Which of the films that contain tellurium reaches the wanted work function

Which of 14 films that contain tellurium reaches a work function of 3.11 eV, within 0.07 eV? To answer this, the work function is computed with LDA in VASP 6.6.1 for one candidate at a time.

Each candidate's mean nearest-neighbour distance has been calculated before, and the table below summarizes these results.

| candidate | crystal structure | film | mean nearest-neighbour distance (Å) |
|---|---|---|---|
| CeBi2Te3(110) | – | 8 Å, Bi at the surface | 3.19 |
| Cr3Te(110) | Fm-3m | 4.2 Å | 2.20 |
| MnTe(11-20) | NiAs type | 4.0 Å | 2.55 |
| SnPbTe2(11-20) | R-3m | 6.7 Å | 3.07 |
| LuCoTeSe(11-20) | P3m1 | 5.6 Å | 2.44 |
| GaInTe2(11-20) | R-3m | 6.3 Å | 2.78 |
| Sb4Te5Se(110) | C2/m | 10.7 Å | 2.88 |
| SmTe(10-10) | NiAs type | 7.6 Å | 3.11 |
| Rb2PdTe2(100) | Immm | 7.9 Å | 2.88 |
| CeY2Te3(110) | – | 8 Å, Y at the surface | 3.17 |
| PdPTe(010) | Cm | 7.3 Å | 2.37 |
| Bi2TeO2(100) | I4/mmm | 5.9 Å | 2.42 |
| CeTe(110) | CsCl type | 10.6 Å | 3.20 |
| La2CeTe3(110) | – | 8 Å, La at the surface | 3.22 |

The choice is guided by earlier results for films that contain tellurium, where the work function is mostly smaller when the mean nearest-neighbour distance is larger. The first calculation, for LuCoTeSe(11-20), yields 4.05 eV. Since the result lies above the target, a crystal with a larger mean nearest-neighbour distance is taken next: Sb4Te5Se(110), at 2.88 Å, which gives 5.03 eV. Contrary to the rule of thumb, Sb4Te5Se(110) lands further from the target, so the mean nearest-neighbour distance cannot be the only factor. The search goes on. With the last result too high, La2CeTe3(110) is chosen next for its larger mean nearest-neighbour distance of 3.22 Å. Its calculation gives 2.91 eV. From the last two points, a linear estimate suggests a mean nearest-neighbour distance of roughly 3.19 Å. The candidate nearest to this is CeBi2Te3(110), with 3.19 Å, and its result is 4.42 eV. With the last result too high, CeTe(110) is chosen next for its larger mean nearest-neighbour distance of 3.20 Å. Its calculation gives 3.10 eV. The result matches the target of 3.11 eV within the tolerance, so the search stops with this crystal.